Target: a density of states near the Fermi level of 0.21 states/eV per atom (within 0.02 states/eV per atom) among 13 crystals of three elements. Candidates are calculated one at a time with r2SCAN+D3(BJ) using the unnamed plane-wave code. The geometries were relaxed with PBEsol prior to these calculations.

Known values of mean atomic mass for all candidates:

\begin{tabular}{lrr}
\hline
candidate & structure & mean atomic mass (u) \\
\hline
Zr3Ag3Au2 & Pmm2 & 123.90 \\
Ir2SiGe & Heusler & 121.29 \\
SrCu2N2 & P2/m & 48.55 \\
LiTi2O4 & Imm2 & 23.81 \\
Al3PN2 & P3m1 & 23.32 \\
VAsF & Cmmm & 48.29 \\
AgAu2Pt3 & Amm2 & 181.17 \\
ZrTi3N4 & C2/m & 36.36 \\
Zr3Ag3Hg2 & Pmm2 & 124.81 \\
VPF & Cmmm & 33.64 \\
Al3SbN2 & P3m1 & 38.45 \\
Zr5Al2C3 & R-3m & 54.61 \\
VNF & Cmmm & 27.98 \\
\hline
\end{tabular}

The candidates are crystals of three elements. Earlier results for crystals of three elements indicate that a higher mean atomic mass mostly comes with a higher density of states near the Fermi level, and this guides which candidate is tried.

The search begins with VPF, whose density of states near the Fermi level comes out at 0.59 states/eV per atom. The result exceeds the target. Next is Al3PN2, whose mean atomic mass is lower at 23.32 u, and it gives 0.10 states/eV per atom. A straight line through the last two results puts the target at a mean atomic mass of about 25.64 u. LiTi2O4 comes nearest among those left (23.81 u) and gives 0.20 states/eV per atom. With this result the crystal meets the target of 0.21 states/eV per atom, after three runs in all.